Which of 15 crystals that contain lutetium has a longitudinal speed of sound of 5.7 km/s, within 0.1 km/s? To find out, we calculate the longitudinal speed of sound with PET-OMat-S in UPET 0.3.1 for one candidate after another.

For all candidates the mean atomic mass is already known. It is listed here.

| candidate | mean atomic mass (u) |
|---|---|
| Lu2AgGe2 (P4/mbm) | 120.6 |
| LuYZn17 (R3m) | 72.4 |
| LuTlSe2 (R-3m) | 134.3 |
| LuPtSn2 (P4/mmm) | 151.9 |
| Cs3La2LuS6 (C2/m) | 87.0 |
| LuFe2B2C (I4/mmm) | 53.4 |
| LuRu (CsCl type) | 138.0 |
| LuGaIn2O6 (P-6m2) | 57.0 |
| DyLuIr6B4 (P6/mmm) | 127.8 |
| SmLuTe2 (R-3m) | 145.1 |
| LuPt5 (P6/mmm) | 191.7 |
| LuYV2O8 (I-4) | 41.1 |
| Lu2Fe3Si5 (Ibam) | 65.8 |
| La3LuS4 (Pm-3m) | 90.0 |
| LuCo3P2 (P6/mmm) | 69.0 |

In earlier results for crystals that contain lutetium, the longitudinal speed of sound was mostly lower when the mean atomic mass was higher. The next candidate is chosen with this in mind. First we calculate LuRu, which gives 3.8 km/s. Since the value falls short of the target, Lu2Fe3Si5 was taken next because of its lower mean atomic mass of 65.8 u. The result is 6.2 km/s. From a linear estimate based on the last two results, the target should lie at a mean atomic mass of roughly 80.8 u. We take Cs3La2LuS6, whose mean atomic mass of 87.0 u is nearest, and get 3.8 km/s. A straight line through the two latest results meets the target at a mean atomic mass of about 70.2 u, so the next candidate is LuCo3P2, at 69.0 u. It yields 5.7 km/s. This crystal meets the target of 5.7 km/s, and the search stops after four runs.